Finding the biaxial strain in the (001) plane at which Mn5CdSe (P4/mmm) reaches a target density

To find the biaxial strain in the (001) plane that brings the density of Mn5CdSe (P4/mmm) to 7.66 g/cm³ (tolerance 0.01 g/cm³), we ran a series of PBEsol calculations in VASP. Within this study, runs can be made at -1.6, -0.8, 0, +0.8 and +1.6 % and at no other setting.

A first calculation at 0 % results in 7.78 g/cm³. At this stage the result was too high. It is known that stretching a crystal usually lowers its density, so +1.6 % was chosen next, giving 7.66 g/cm³. Since this result is within the tolerance, no further runs were needed. In total, the search took two runs.